# Finding the strain along [11-20] under uniaxial stress that gives CsK3Cl4 (R-3m) the wanted volume per atom

Goal: find the strain along [11-20] under uniaxial stress that brings the volume per atom of CsK3Cl4 (R-3m) to 35.18 Å³, give or take 0.02 Å³. Method: PBE, code: VASP 6.6.1. Calculations can be done at -2.4, -1.6, -0.8 and 0 %, and at no other setting.

At -1.6 % the result is 34.95 Å³. The value so far is too low. Since stretching a crystal usually gives it more volume, the next setting to try is 0 %, which gives 35.18 Å³. That meets the target of 35.18 Å³ within the tolerance, so no further runs are needed.